We look for a crystal among 11 crystals that contain nickel whose formation energy is -1.696 eV/atom, within 0.070 eV/atom. The formation energy is calculated with PBE+U, using VASP 6.6.1, for one candidate after the other. The table below lists the mean atomic mass of each candidate, which is already known.

```
candidate	structure	mean atomic mass (u)
GaNi2O4	spinel	35.87
NiCu5O4	Pmn2_1	44.04
CsNi2P6O18	C2/m	26.82
NiMoO4	C2/m	36.44
FeNi4W3O16	C2	45.76
GdNi9Si4	I4/mcm	56.99
EuNi5As3	Cmcm	74.47
Mn2NiTeO6	P2_1/c	39.22
NiHg3O4	P6_3mc	90.56
MnGaNiO4	Imma	35.34
SrLa2Ni2O7	I4/mmm	49.57
```

The choice of candidate is guided by earlier results for crystals that contain nickel, in which a higher mean atomic mass mostly came with a higher formation energy.

1. The first candidate is EuNi5As3, with a formation energy of -0.527 eV/atom.
2. Too high. The next choice is FeNi4W3O16, with a lower mean atomic mass of 45.76 u, and it yields -1.651 eV/atom.

With a result this close to -1.696 eV/atom, this crystal is the answer, found after two runs.